## Determination of the biaxial strain in the (001) plane that gives NbV4Si3 (I4/mcm) a prescribed mean nearest-neighbour distance

The mean nearest-neighbour distance of NbV4Si3 (I4/mcm) depends on the biaxial strain in the (001) plane. The setting at which it reaches 2.4776 Å, within 0.0030 Å, is located here by calculations with PET-OMAD-S in UPET 0.3.1. Calculations can be performed only at the following settings: 0, +1.2, +2.4 and +3.6 %.

The search begins at +1.2 %, where the value obtained is 2.4591 Å. The value obtained so far is too low. Since stretching a crystal usually moves its atoms apart, the next run is made at +2.4 %, which gives 2.4778 Å.

This result agrees with the target of 2.4776 Å within the tolerance, and the search ends after two runs. An interpolation between the runs places the exact value of 2.4776 Å at approximately +2.39 %.